Search over biaxial strain in the (001) plane for a chosen density of CdSe (zinc blende)

Target for CdSe (zinc blende): a density of 5.27 g/cm³, within 0.01 g/cm³. I vary the biaxial strain in the (001) plane and calculate each setting with PBE in VASP. My calculations are restricted to -1, 0, +1 and +2 %, so the answer has to come from those runs.

At 0 % the first run gives 5.33 g/cm³.

Stretching a crystal usually lowers its density. With the current value too high, that points me to +2 %, and the run there gives 5.27 g/cm³.

That is inside the tolerance, and I need no further runs.